Which biaxial strain in the (0001) plane puts the in-plane stress of Se (P3_121) at -0.38 GPa, within 0.08 GPa? Calculations with PBE+D3(BJ) in VASP 6.6.1 settle it. Runs are only available at -2.4, -1.2, +1.2 and +2.4 %.

A first run at -2.4 % gives -0.88 GPa. So far the result is too low. Because more stretching needs more tensile stress, the setting moves to +1.2 %, which gives 0.33 GPa. The last two runs, joined by a straight line, put the target near -0.9 %. The closest available, -1.2 %, gives -0.40 GPa. That is within the tolerance, so the search stops here.